Calculations with SevenNet-0, run in SevenNet 0.13.0, can tell us at which strain along [0001] under uniaxial stress the mean nearest-neighbour distance of ZnCd3Te2Se2 (P3m1) comes to 2.679 Å, within a tolerance of 0.001 Å. Only the following settings can be computed: -4.5, -3, -1.5 and 0 %.

A first calculation at -1.5 % yields 2.673 Å. The value so far is too low. Since stretching a crystal usually moves its atoms apart, the next setting to try is 0 %, on the side this points to. It gives 2.679 Å. This is close enough to the target of 2.679 Å, so the search stops after two runs.